Which of these 10 crystals that contain tin has a Fermi velocity of 3.4 ×10⁵ m/s, within 0.3 ×10⁵ m/s? We calculate the Fermi velocity with LDA in SIESTA, one candidate at a time. The following table gives the mean nearest-neighbour distance for each candidate, as obtained in earlier calculations.

```
candidate          mean nearest-neighbour distance (Å)
SiSnC2 (Pmm2)                                     1.84
HfSnSO (P3m1)                                     2.46
MgSn (R-3m)                                       3.03
CuAgPtSn (F-43m)                                  2.73
NiPt2Sn (P4/mmm)                                  2.75
TiNi2Sn (Heusler)                                 2.59
InNiSn (P3m1)                                     2.57
Li2CuSn (F-43m)                                   2.66
MgSn (rock salt)                                  2.94
CuSn3 (C2/m)                                      2.76
```

We can use what is known about crystals that contain tin. In earlier results, those with a larger mean nearest-neighbour distance mostly had a higher Fermi velocity, and we choose the next candidate accordingly.

We start with MgSn (R-3m). Its Fermi velocity is 13.3 ×10⁵ m/s. Too high. We therefore choose HfSnSO, with a smaller mean nearest-neighbour distance of 2.46 Å, and obtain 3.6 ×10⁵ m/s. This result agrees with 3.4 ×10⁵ m/s within the tolerance, and the search ends with this crystal after two runs.